### Finding the pressure that gives ZrTiPb2O6 (Fm-3m) a chosen mean nearest-neighbour distance

We want the pressure at which ZrTiPb2O6 (Fm-3m) has a mean nearest-neighbour distance of 2.1542 Å, give or take 0.0010 Å, and find it with r2SCAN in VASP 6.6.1. The set of possible runs is fixed: 0, 2.5, 5 and 7.5 GPa.

A first calculation at 2.5 GPa yields 2.1446 Å. So far the result is too low, and we know that pressure usually brings the atoms closer together. That points to 0 GPa as the next setting. It gives 2.1543 Å. That is close enough to the target of 2.1542 Å, and the search stops after two runs.